# Screening of crystals of space group R3m that contain antimony for a wanted density of states near the Fermi level

The search concerns 14 crystals of space group R3m that contain antimony, of which one with a density of states near the Fermi level of 0.454 states/eV per atom (within 0.020 states/eV per atom) is wanted. Each density of states near the Fermi level is calculated separately with PBE in GPAW 26.7.0.

Values of the mean nearest-neighbour distance, obtained in earlier calculations, are given for each candidate in the following table.

```
candidate   mean nearest-neighbour distance (Å)
InBSbN                                    1.900
In2SbP                                    2.651
AuSbTe2                                   2.910
InBSb2                                    2.446
SnPbBiSb                                  3.189
Mn2CoAgSb2                                2.537
CuSbTe2                                   2.705
GaInSbN                                   2.227
SrZrNi2Sb2                                2.632
Ga2SbAs                                   2.549
CuSbSe2                                   2.538
AlInSbN                                   2.176
ZnSiSb2                                   2.608
MgIrSb2                                   2.604
```

Earlier results for crystals of space group R3m that contain antimony show that a larger mean nearest-neighbour distance mostly goes with a higher density of states near the Fermi level. This is used to guide the choice. For InBSb2, taken first, the density of states near the Fermi level is found to be 0.204 states/eV per atom. The result falls short of the target, and a candidate with a larger mean nearest-neighbour distance is therefore chosen, namely AuSbTe2 (2.910 Å). It yields 0.612 states/eV per atom. From a linear estimate through the last two results, the target corresponds to a mean nearest-neighbour distance of about 2.730 Å. The closest remaining candidate is CuSbTe2, with 2.705 Å, which yields 0.368 states/eV per atom. The search was stopped after three runs. A mean nearest-neighbour distance between 2.705 Å and 2.910 Å is indicated for the wanted crystal, but none of the remaining candidates lies in that interval. The nearest value, 0.368 states/eV per atom, was found for CuSbTe2.